We look for the pressure at which Zr3Fe4Sb2 (P-62m) has a volume per atom of 15.921 Å³. A deviation of up to 0.030 Å³ is accepted. Each run is a PET-OMAD-S calculation with UPET. Runs can be done at 0, 1.5, 3, 4.5 and 6 GPa and nowhere else. Any answer has to come from one of these settings.

We start at 3 GPa. The result is 16.069 Å³.

So far the result is too high. From physics, pressure lowers the volume per atom. The next setting is chosen on the side this points to. 4.5 GPa gives 15.920 Å³.

The result falls within the tolerance. The search is done, with two runs in total.

If exactly 15.921 Å³ is needed, interpolation points to about 4.49 GPa.